Finding the pressure that gives MgS (rock salt) the volume per atom I want

The aim is to locate the pressure for which the volume per atom of MgS (rock salt) comes to 13.8 Å³ within 0.4 Å³, using PBE in the unnamed plane-wave code. Runs are only possible at -2, -1, 0, 3, 7, 15, 30, 50, 75 and 100 GPa, so the answer has to come from one of those settings.

A first calculation at -2 GPa comes out at 18.4 Å³. At this point the result is too high. We know that pressure lowers the volume per atom, so the search moves to -1 GPa, and that run gives 18.1 Å³. Drawing a straight line through the two most recent points puts the target near 13.3 GPa, so the next run is at 15 GPa, the closest setting available, and it yields 15.4 Å³. Following a linear estimate based on the last two runs, the target lies near 24.5 GPa. The nearest available choice, 30 GPa, gives 14.0 Å³. The result is within the tolerance, which ends the search after four runs.

For reference, here are all the runs described above, in the order I made them:

```
pressure (GPa),volume per atom (Å³)
-2,18.4
-1,18.1
15,15.4
30,14.0
```